We look for the share of Al replaced by B at which AlAs (zinc blende) has a density of 3.73 g/cm³. A difference of 0.08 g/cm³ is allowed. The runs use PBEsol in GPAW. We can only run the calculation at 0, 25, 50, 75 and 100 %. No other settings are available.

Our first calculation is at 25 %. It yields 3.98 g/cm³. We are above the target. To find the direction, we also run at 0 %. This gives 3.68 g/cm³. The result lies within the tolerance of the target value. We stop.